## Setting the Fermi velocity of WSiGe (I4mm) by adjusting the biaxial strain in the (001) plane

At which biaxial strain in the (001) plane does the Fermi velocity of WSiGe (I4mm) come to 5.13 ×10⁵ m/s, within 0.01 ×10⁵ m/s? This is determined here with PBEsol calculations carried out in Quantum ESPRESSO 7.5. The calculations are possible at the settings -3, -2, -1 and 0 % and at no others.

At 0 %, the first run gives a value of 5.04 ×10⁵ m/s. The search began at one of the two extreme settings, and the value obtained there was too low. This leaves only the settings on a single side as options, and −2 % was run next. It gave 5.10 ×10⁵ m/s.

By a linear estimate from the two most recent runs, the target lies at about −3.0 %. The calculation at the nearest available setting, −3 %, gives 5.13 ×10⁵ m/s. This is close enough to the target to end the search, which took three runs in total.